Number of layers as a handle on the ionisation energy of CdH2O2 (P-3m1)

What we want is the number of layers at which CdH2O2 (P-3m1) has an ionisation energy of 4.322 eV, give or take 0.008 eV. To find it, we run PBE+D3(BJ) calculations in VASP 6.6.1. The runs available to us cover 1, 2, 3 and 4 layers, and nothing in between.

We start at 2 layers and get 4.367 eV.

The result is too high. To find out which way to go, we need a second point, taken at 1 layer, and it comes out at 4.465 eV.

We stepped away from the target there. On the other side, at 3 layers, the result is 4.322 eV.

Close enough to 4.322 eV, and the search ends after three runs.

Below is every run from the steps above, kept in the order they happened.

```
layers  ionisation energy (eV)
2                        4.367
1                        4.465
3                        4.322
```